# Screening crystals of space group C2/m by band gap

The question is which of these 9 crystals of space group C2/m has a band gap of 2.677 eV, within 0.100 eV. The band gap is calculated with BLYP in SIESTA, one candidate at a time. The formation energy of each candidate is already known from earlier calculations:

\begin{tabular}{lr}
\hline
candidate & formation energy (eV/atom) \\
\hline
Li2AgBr3 & -1.405 \\
Co3Pd & 0.082 \\
Sc2C3N6 & -0.848 \\
ZrTiW2C4 & -0.553 \\
Li2AgH3 & -0.227 \\
Co3Cu & 0.104 \\
Li2AgCl3 & -1.627 \\
ZrAlW2C4 & -0.257 \\
V2CuO6 & -2.113 \\
\hline
\end{tabular}

Among crystals of space group C2/m, a higher formation energy has mostly gone with a smaller band gap in earlier results, so the next candidate is chosen accordingly.

1. Starting with ZrAlW2C4, the calculated band gap is 0.000 eV.
2. Since the value falls short, a candidate with a lower formation energy comes next. That is Li2AgCl3 (-1.627 eV/atom), which gives 3.081 eV.
3. Linearly, the last two results point to a formation energy near -1.447 eV/atom. The next candidate is Li2AgBr3, whose formation energy of -1.405 eV/atom is nearest, and it gives 2.642 eV.

That result is within the tolerance of the target, so this is the crystal the search was after.